# Setting the mean nearest-neighbour distance of Rb4NCl (C2/m) through the choice of biaxial strain in the (001) plane

Calculations with PBEsol in VASP determine at which biaxial strain in the (001) plane the mean nearest-neighbour distance of Rb4NCl (C2/m) reaches 2.8826 Å within 0.0007 Å. Calculations are available only at -3.6, -2.4, -1.2 and 0 %.

We start at 0 %, which gives 2.8872 Å.

The value so far is too high. Since stretching a crystal usually moves its atoms apart, the next setting is -1.2 %, which gives 2.8828 Å.

This lies within tolerance, so the search stops after two runs.